We want to find, among 13 crystals that contain gallium, a crystal with a formation energy of -1.39 eV/atom, allowing 0.05 eV/atom either way. The formation energy is calculated for one candidate after another with PBE in CP2K.

Each candidate's mean atomic mass is known in advance and appears in the table.

```
candidate    structure  mean atomic mass (u)
AlGa5Sb3N3          Pm                    65
GaIn2SbN4           Cm                    60
Ga8As7P             Pm                    70
YGaP2            P-4m2                    55
CaZn2Ga2        P4/nmm                    62
AlGa4P5          I-4m2                    46
Ga2TeS2         I4_1md                    66
Sc2GaInO6           R3                    37
Ga4AsP2N           R3m                    54
Al2Ga3Sb4As         Cm                    83
Ga2CuO4         spinel                    38
Y2GaN3           P-3m1                    48
AlGaIn4As6          Cm                    84
```

Earlier results for crystals that contain gallium show that those with a higher mean atomic mass mostly have a higher formation energy. We can use this to guide our choice. Our first calculation is for Sc2GaInO6, with a result of -2.54 eV/atom. To bring the value up toward the target, we try GaIn2SbN4, with a higher mean atomic mass of 60 u. The result is 0.23 eV/atom. To bring the value down toward the target, we try Ga2CuO4, with a lower mean atomic mass of 38 u. The result is -1.39 eV/atom. This lies within the tolerance, so the search ends with this crystal.